Adjusting pressure to reach a target lattice parameter a in Sr2CaWO6 (Fm-3m)

A series of vdW-DF-cx calculations in SIESTA 5.4.2 was undertaken to establish the pressure at which the lattice parameter a of Sr2CaWO6 (Fm-3m) lies within 0.007 Å of 8.205 Å. It should be noted that results can be obtained only at 0, 2, 4, 6 and 8 GPa.

The initial run was made at 0 GPa and produced 8.247 Å.
Because pressure usually shortens the lattice parameters, a value that is too high indicates which side of the range to pursue. The run at 4 GPa was chosen on that basis and yields 8.170 Å.
On a straight-line estimate through the last two results, the target lies at about 2.2 GPa. The next run was therefore made at 2 GPa, the nearest possible setting, and gave 8.206 Å.
The tolerance is met, and the search is accordingly closed.